We run GPAW 26.7.0 with PBEsol at several values of the pressure until the maximum atomic spin moment of CoRh (R-3m) lies within 0.02 μB of 1.57 μB. Runs are possible only at 0, 4, 8 and 12 GPa, and the search therefore stays within this set.

At 12 GPa, the first calculation yields 1.53 μB. With the first setting at the edge of the range and its value too low, the search has only one direction to go. It proceeds to 4 GPa, which gives 1.72 μB. With the target bracketed by 4 GPa and 12 GPa, we test 8 GPa in between and find 1.63 μB. The target of 1.57 μB lies between the results for the neighbouring settings 8 GPa and 12 GPa, but neither result falls within the tolerance. The closest is 12 GPa with 1.53 μB. A straight line between the two results reaches the target at about 10.4 GPa.